# Screening cadmium-doped crystals for a target change in volume per atom

The aim is to find which of 10 cadmium-doped crystals has a change in volume per atom of 7.584 %, within 0.300 %. The change in volume per atom is calculated for one candidate at a time with HSE06 in the unnamed plane-wave code.

The distance to the site's neighbours of each candidate is known from earlier calculations and is listed below.

| candidate | crystal structure | defect | mean distance to neighbours (Å) |
|---|---|---|---|
| Mg2TaPt3 | P4/mmm | Cd-doped, cell of 24 atoms | 2.84 |
| Li2O | Pnma | Cd-doped, cell of 48 atoms | 2.33 |
| ZnSe | zinc blende | Cd-doped, cell of 54 atoms | 2.61 |
| MnB2 | P6/mmm | Cd-doped, cell of 24 atoms | 2.47 |
| TiAl5Ru6 | Cmmm | Cd-doped, cell of 36 atoms | 2.66 |
| InCuTe2 | I-42d | Cd-doped, cell of 32 atoms | 2.83 |
| ZrAg5 | P4/mmm | Cd-doped, cell of 24 atoms | 3.01 |
| InAs | wurtzite | Cd-doped, cell of 36 atoms | 2.64 |
| MoP | WC type | Cd-doped, cell of 36 atoms | 2.58 |
| Mg3Sc2Ru | P4/mmm | Cd-doped, cell of 54 atoms | 3.14 |

The candidates are cadmium-doped crystals. For such cadmium-doped crystals, earlier results link a larger distance to the site's neighbours with a smaller change in volume per atom in most cases. The choice relies on this link.

1. The first calculation, for Cd-doped InAs, yields a change in volume per atom of -0.074 %.
2. Since the value is below the target, a crystal with a smaller distance to the site's neighbours is chosen next. This is Cd-doped MnB2 (2.47 Å), which gives 7.477 %.

This crystal meets the target, which ends the search.